This section searches 12 crystals of four elements for a volume per atom of 28.57 Å³ within 0.50 Å³, calculating one candidate at a time with PBE+rVV10L in VASP.

For all candidates the mean atomic mass is available in advance. It is listed below.

```
candidate   structure  mean atomic mass (u)
TaVMoP3           P-6                  70.1
TaWMoP3           P-6                  92.3
KHf2BiO6       P4/mmm                  70.1
NbMoTe2Se2      P-6m2                 100.3
Sr2TiPbO6        P4mm                  52.6
Zn6Te3SeS2       P31m                  76.5
Ba3Hf2PbO9     P4/mmm                  74.7
Sr2ZrTiO6        P4mm                  41.0
Ba2TiRuO6       Fm-3m                  52.0
GaGe2SbTe5       P3m1                 108.3
CaLi4CdSi2       R-3m                  29.6
Hf2GeSnO8        Cmm2                  56.4
```

In earlier results for crystals of four elements, the mean atomic mass and the volume per atom mostly rise together, a higher mean atomic mass corresponding to a larger volume per atom. This trend directs the search.

For Hf2GeSnO8, the first candidate, the calculation gives 11.83 Å³. Since the value is too low, the search moves to a higher mean atomic mass and takes NbMoTe2Se2 (100.3 u), which yields 23.69 Å³. The result falls short of the target. The next candidate is therefore GaGe2SbTe5, whose mean atomic mass is higher at 108.3 u. Its result is 28.34 Å³. This is the crystal that was looked for, and the search stops here.